Which of these 15 crystals of four elements reaches a band gap of 1.733 eV, within 0.100 eV? We find out by running G0W0@PBE in VASP 6.6.1 on one candidate after another. For the structures, we relied on a prior relaxation with PBEsol.

Each candidate's mean atomic mass is known in advance, and the table lists it.

```
candidate           mean atomic mass (u)
NaLaSO (P4/nmm)                     52.5
BaSrTi2O6 (Fm-3m)                   41.7
Li2TaNbO6 (R-3)                     38.4
TiZn2SnO6 (R3)                      39.3
Ga2In2AsP3 (R3m)                    67.1
Sc2GaInO6 (P-3m1)                   37.0
Al2In2AsP3 (Pm)                     56.4
LaBi2ClO4 (P4/mmm)                  82.0
K2SnAs2S6 (P-3)                     49.0
ScGa2InO6 (P3m1)                    39.5
HfGeSn2N4 (Cm)                      68.1
ScAl2InN4 (P4mm)                    33.7
Li4ZrTiO6 (C2)                      21.9
Tl2SnAs2S6 (P-3)                    79.1
LaYGa2O6 (P4/mmm)                   46.3
```

Earlier results for crystals of four elements show that those with a higher mean atomic mass mostly have a smaller band gap. We use this to guide the choice.

The first candidate, K2SnAs2S6, comes out at 2.178 eV. That is too high, so next we take a crystal with a higher mean atomic mass: NaLaSO, whose mean atomic mass is 52.5 u. It gives 4.549 eV. The rule of thumb fails for NaLaSO, whose result moves away from the target. The mean atomic mass is not everything, so the search goes on. Since the result is above the target, we pick Tl2SnAs2S6, with a higher mean atomic mass of 79.1 u. Result: 1.691 eV. This crystal meets the target, and we stop after three runs.